## Zr2Ti3N5 (I4/mmm): finding the right biaxial strain in the (001) plane for a target strain normal to the plane

At which biaxial strain in the (001) plane does the strain normal to the plane of Zr2Ti3N5 (I4/mmm) come to -0.34 %, give or take 0.07 %? We answer this with PBE runs in SIESTA 5.4.2. The available settings are limited to -1.5, -0.75, +0.75 and +1.5 %, and the answer must be sought among these.

The first run, at -0.75 %, gives 0.34 %. The value so far is too high. Since a crystal that is stretched in a plane usually gets thinner across it, the next run uses +1.5 %, which gives -0.73 %. A straight line through the last two runs hits the target at about +0.68 %. The nearest available setting is +0.75 %, which gives -0.37 %. That matches -0.34 % within the tolerance. Search finished.

To keep track, the runs just described are listed here in the order they were made.

```
strain (%)  normal strain (%)
-0.75                    0.34
1.5                     -0.73
0.75                    -0.37
```